### Finding the pressure at which KH (rock salt) reaches a chosen maximum zone-centre phonon frequency without LO shift

For KH (rock salt), the question is what pressure gives a maximum zone-centre phonon frequency without LO shift of 708.7 cm⁻¹, within 10.0 cm⁻¹. Runs at different settings were calculated in Quantum ESPRESSO with PBEsol. No settings other than 0, 1.5, 3 and 6 GPa can be used in the calculations.

Starting at 1.5 GPa, the calculated value is 555.3 cm⁻¹. The value is below the target. Since a single run does not show the direction, a second run at 0 GPa is needed, and it gives 480.6 cm⁻¹.

A linear estimate from the last two runs gives about 4.6 GPa. The next run is therefore made at 6 GPa, the nearest available setting, and gives 705.6 cm⁻¹. This meets the target of 708.7 cm⁻¹ within the tolerance, and the search ends.